Finding the right density of states near the Fermi level among crystals of space group F-43m that contain oxygen

The task: among 14 crystals of space group F-43m that contain oxygen, find one whose density of states near the Fermi level is 0.25 states/eV per atom, within 0.01 states/eV per atom. We run r2SCAN in VASP for one crystal at a time.

The table below lists the mean nearest-neighbour distance for every candidate, taken from earlier calculations.

| candidate | mean nearest-neighbour distance (Å) |
|---|---|
| NaNbSnBiO6 | 2.1848 |
| NaSrNbBiO6 | 2.1855 |
| KSrTaNbO6 | 2.1707 |
| SrCaZrVO6 | 2.1044 |
| KSrNbSbO6 | 2.1791 |
| BaSrHfVO6 | 2.1350 |
| BaPbSO6 | 1.8778 |
| SrCaHfNbO6 | 2.1815 |
| SrMgZrVO6 | 2.0930 |
| LaNbAlPbO6 | 2.0865 |
| SrZrVPbO6 | 2.1211 |
| LaTiRuSnO6 | 2.1132 |
| SrNbTlWO6 | 2.1590 |
| BaSrZrVO6 | 2.1373 |

Earlier results for crystals of space group F-43m that contain oxygen show that those with a larger mean nearest-neighbour distance mostly have a lower density of states near the Fermi level. We use this to guide the choice. First up is LaNbAlPbO6, with a density of states near the Fermi level of 0.53 states/eV per atom. The result is too high. We move to a larger mean nearest-neighbour distance and take SrNbTlWO6 (2.1590 Å). It gives 0.25 states/eV per atom. This is the crystal we were looking for.